Search over 14 crystals that contain magnesium for an effective electron mass of 0.11 mₑ, within 0.01 mₑ. One PBE+D3(BJ) calculation per candidate, run in CP2K 2026.2. Structures were relaxed beforehand with PBE. The table lists the band gap of each candidate, taken from earlier calculations.

```json
[
  {"candidate": "Ca2MgZn3O6 (R3)", "band gap (eV)": 1.708},
  {"candidate": "SrMg2Sb2 (P-3m1)", "band gap (eV)": 0.955},
  {"candidate": "Mg2ZnCd4HgTe8 (Imm2)", "band gap (eV)": 0.592},
  {"candidate": "MgZn2Cd3O6 (Cm)", "band gap (eV)": 0.371},
  {"candidate": "Mg3CdTe2Se2 (Cmm2)", "band gap (eV)": 1.309},
  {"candidate": "MgZn2CdTe4 (Cm)", "band gap (eV)": 1.055},
  {"candidate": "Mg2Zn3CdSe5S (P3m1)", "band gap (eV)": 1.037},
  {"candidate": "Mg2Cd4Se5S (P3m1)", "band gap (eV)": 0.930},
  {"candidate": "Mg3ZnO4 (Pmmm)", "band gap (eV)": 2.679},
  {"candidate": "Li6MgO4 (P6_3mc)", "band gap (eV)": 4.232},
  {"candidate": "K6MgTe4 (P6_3mc)", "band gap (eV)": 1.923},
  {"candidate": "SrMg2As2 (P-3m1)", "band gap (eV)": 1.340},
  {"candidate": "Mg3Al2S6 (Pnnm)", "band gap (eV)": 3.381},
  {"candidate": "Mg4SiSnO8 (F-43m)", "band gap (eV)": 3.066}
]
```

Earlier results for crystals that contain magnesium show that those with a larger band gap mostly have a larger effective electron mass. This guides the choice of the next candidate.

Starting with Ca2MgZn3O6: 0.26 mₑ. Too high. MgZn2Cd3O6, whose band gap is 0.371 eV, is smaller in band gap and gives 0.11 mₑ. That is within the tolerance around the target of 0.11 mₑ, so this crystal is the answer. The search took two runs.